At which biaxial strain in the (001) plane does the c-axis Drude plasma energy of La (fcc) reach 6.190 eV, within 0.020 eV? I answer this question with PBEsol calculations in the unnamed code. I can only run the calculation at the following settings: -2, -1, +1 and +2 %.

A run at +2 % comes first, and it yields 5.862 eV. Since I began at an extreme setting and the value was too low, every remaining candidate lies on one side of it. I therefore move to −1 % and obtain 6.180 eV. This is within the tolerance, so the search ends here.